Calculations with r2SCAN in the unnamed code were used to find the thickness of a film with (001) faces that brought the band gap of ScN (rock salt) to 0.444 eV, within 0.010 eV. The runs were limited to 6.7, 8.9, 11.2 and 13.4 Å. No other settings were possible.

The series began at 6.7 Å, with a result of 0.543 eV. The first run had used a setting at one end of the range, and its result was too high. Only settings on one side were left, so 11.2 Å came next. It gave 0.388 eV. The results at 6.7 Å and 11.2 Å lay on either side of the target. A run at 8.9 Å, between the two, gave 0.451 eV. That met the target within the tolerance. The search was closed after three runs.